I searched 15 films that contain mercury for an ionisation energy of 5.460 eV, allowing 0.030 eV either way, calculating one candidate at a time with r2SCAN in VASP.

From earlier calculations I already have the mean nearest-neighbour distance of every candidate. They are listed here:

\begin{tabular}{lrrr}
\hline
candidate & crystal structure & film & mean nearest-neighbour distance (Å) \\
\hline
HgTe(10-10) & wurtzite & 12.0 Å & 2.798 \\
ZnHgTeSe(11-20) & R3m & 6.5 Å & 2.512 \\
Cd2HgTe2S(010) & Imm2 & 4.5 Å & 2.632 \\
ZnHgSe2(11-20) & R3m & 4.1 Å & 2.437 \\
CdHgS2(100) & Pmn2\_1 & 12.7 Å & 2.495 \\
Cu2HgI4(101) & I-42m & 5.4 Å & 2.553 \\
CdHg4S5(100) & Imm2 & 6.2 Å & 2.502 \\
Cd4HgS5(11-20) & R3m & 6.2 Å & 2.491 \\
Cd2HgS3(11-20) & P3m1 & 6.2 Å & 2.492 \\
Cd2HgTe2Se(11-20) & P3m1 & 4.5 Å & 2.683 \\
ZnBeHgTe3(010) & Cm & 4.3 Å & 2.474 \\
MgCdHgTe3(010) & Imm2 & 9.2 Å & 2.775 \\
Cd2HgTeS2(11-20) & P3m1 & 4.3 Å & 2.525 \\
HgSe(10-10) & P3\_121 & 9.8 Å & 2.513 \\
MgHgSe2(11-20) & R3m & 8.6 Å & 2.552 \\
\hline
\end{tabular}

I chose candidates using a trend from earlier results for films that contain mercury. Within this group, a larger mean nearest-neighbour distance is mostly accompanied by a lower ionisation energy.

For the first candidate, HgTe(10-10), I obtained 5.090 eV.

The value lies below the target, so I went on to Cd2HgTe2S(010), whose mean nearest-neighbour distance is smaller (2.632 Å). It gave 5.441 eV.

This crystal is the one I was looking for, so the search ends here.